Mean nearest-neighbour distance of Mg2ZnO3 (P-3m1) as a function of biaxial strain in the (0001) plane

The question is which biaxial strain in the (0001) plane brings the mean nearest-neighbour distance of Mg2ZnO3 (P-3m1) to 2.133 Å, with a tolerance of 0.002 Å. It is answered with revTPSS calculations in VASP 6.6.1. No runs can be made at settings other than 0, +1, +2 and +3 %.

The initial run is at 0 %. It gives 2.111 Å. The last result is too low. Given that stretching a crystal usually moves its atoms apart, the search moves to +1 %. This setting yields 2.122 Å. From a straight line through the two latest points, the target lies at about +2.0 %. At +2 %, the nearest setting, the result is 2.133 Å. The result lies close enough to the target of 2.133 Å, so no further run is needed.